The aim here is to find the strain along [0001] under uniaxial stress at which GeC (P6_3mc) attains a minimum direct gap of 3.81 eV, to within 0.03 eV. The minimum direct gap is computed with HSE06 in the unnamed plane-wave code. All calculations start from crystal structures that were first relaxed with r2SCAN. No settings other than -4.5, -3, -1.5 and 0 % were considered in the runs.

We begin at 0 %, where the calculation yields 4.21 eV.

A value that is too high at the very end of the range leaves only one direction open. The search accordingly moves to −1.5 %, where the result is 4.07 eV.

A linear estimate from the last two results places the target near −4.3 %. We therefore run at −4.5 %, the closest available setting, and obtain 3.53 eV.

The last two runs, joined by a straight line, point to roughly −2.9 %. At −3 %, the closest setting available, the value is 3.81 eV.

The value falls within the tolerance, and the search stops here, having used four runs.